## A worked search: density across crystals of three elements

We have 13 crystals of three elements and want one whose density is 12.535 g/cm³, give or take 0.400 g/cm³. The density is calculated with UPET 0.3.1 at the PET-OMat-S level, one crystal at a time. Before we start, here is the mean atomic mass of each candidate, which is known in advance.

| candidate | structure | mean atomic mass (u) |
|---|---|---|
| GdRu2Ge2 | I4/mmm | 100.9 |
| Ti2SiC | Pmmn | 34.0 |
| CoMoSi | half-Heusler | 61.0 |
| ZrSn3O8 | I-42m | 47.9 |
| Ti3WO8 | P2/m | 38.0 |
| HfWC | P3m1 | 124.8 |
| Ti3Se2O4 | C2 | 40.6 |
| LiYSe2 | R-3m | 63.4 |
| Sc3Ga2N5 | R-3m | 34.4 |
| Si8SnC3 | C222 | 31.6 |
| Ga3InAs4 | P3m1 | 78.0 |
| TaNbS8 | P422 | 53.0 |
| TiAl6Mo | C2/m | 38.2 |

We can use earlier results for crystals of three elements here: those with a higher mean atomic mass mostly have a higher density, so this guides the choice. We start with CoMoSi, whose density comes out as 7.125 g/cm³. Too low. Following the rule of thumb, we move to a higher mean atomic mass and try GdRu2Ge2 (100.9 u), which gives 9.188 g/cm³. Since the value is too low, we look for a higher mean atomic mass. HfWC has 124.8 u, and its result is 14.659 g/cm³. Let us take stock after three runs. The results and the rule we followed both point to mean atomic mass between 100.9 u and 124.8 u for the crystal we are looking for. Unfortunately, no untried candidate lies in that window, and so we stop. For the record, HfWC came closest, with 14.659 g/cm³.